The aim of this series is to determine at which biaxial strain in the (0001) plane the mean nearest-neighbour distance of Al4C3 (R-3m) reaches 1.981 Å, within 0.002 Å. Calculations with PET-MAD-S 1.6+D3(BJ) in UPET are used to answer this. Calculations can be carried out only at the following settings: 0, +1.5, +3 and +4.5 %.

The initial run was made at 0 % and produced 1.958 Å.
It is established that stretching a crystal usually moves its atoms apart. Given that the value so far is too low, the next setting to examine is +3 %, and its result is 1.980 Å.
The result is within the tolerance, so no further runs are required.